## Controlling the maximum atomic spin moment of Ni3Pt (Cu3Au type) with the biaxial strain in the (110) plane

The question is at which biaxial strain in the (110) plane the maximum atomic spin moment of Ni3Pt (Cu3Au type) reaches 0.524 μB, within 0.004 μB. I answered it with LDA calculations in VASP. The set of possible settings is fixed: -2, -1, 0, +1 and +2 %.

Starting at 0 %, the result is 0.531 μB.

Too high, and one result says nothing about the direction. The next run, at -1 %, gives 0.512 μB. Neither -1 % nor 0 % gets within the tolerance of the target value 0.524 μB, although the target lies between their results and no setting lies between them. 0 % is nearer, at 0.531 μB. Linear interpolation between the two gives about -0.4 %.